Which biaxial strain in the (001) plane gives WSiGe (I4mm) an in-plane stress of -15.484 GPa, within 1.000 GPa? Runs with PBEsol in VASP 6.6.1 are carried out until this is settled. Calculations can be carried out only at the following settings: -3, -1.5, +1.5 and +3 %.

The run at -1.5 % serves as a starting point and gives -7.632 GPa.

It is known that more stretching needs more tensile stress. With the present value too high, the search therefore continues with -3 %, and the result is -16.025 GPa. This result lies within the tolerance of the target, and the search ends here.